Target: a density of 3.89 g/cm³ ± 0.01 g/cm³ for Al2SbAs (P3m1). The setting varied is strain along [1-100] under uniaxial stress, and each run is a PBE calculation in VASP 6.6.1. The available settings are limited to 0, +1.5, +3 and +4.5 %.

At +4.5 %, the starting point, the result is 3.79 g/cm³. It is known that stretching a crystal usually lowers its density. As the value at this point was too low, +1.5 % was chosen next and returned 3.85 g/cm³. Drawing a straight line through the last two results puts the target near -0.5 %. At 0 %, the nearest setting available, the value is 3.88 g/cm³. This is within the tolerance of the target, so the search ends here.

The following table sets out each of these runs in turn, from first to last.

```
strain (%)  density (g/cm³)
4.5                    3.79
1.5                    3.85
0                      3.88
```